# Finding the right strain along [0001] under uniaxial stress for a target volume per atom of SiO2 (P3_221)

For SiO2 (P3_221), which strain along [0001] under uniaxial stress brings the volume per atom to 12.434 Å³, give or take 0.020 Å³? We find out by running non-SCC DFTB in DFTB+. In this set of calculations, runs are possible at -1.2, 0, +1.2 and +2.4 % and nowhere in between.

The first run, at -1.2 %, gives 12.158 Å³. The current value is too low. From physics, stretching a crystal usually gives it more volume, so the search moves on to 0 %. The result is 12.293 Å³. The last two runs, joined by a straight line, point to roughly +1.3 %. We take +1.2 %, the nearest option, which gives 12.446 Å³. This lands close enough to 12.434 Å³, and we stop.

Here are all of these runs together, in the order in which we did them.

```
strain (%)  volume per atom (Å³)
-1.2                      12.158
0                         12.293
1.2                       12.446
```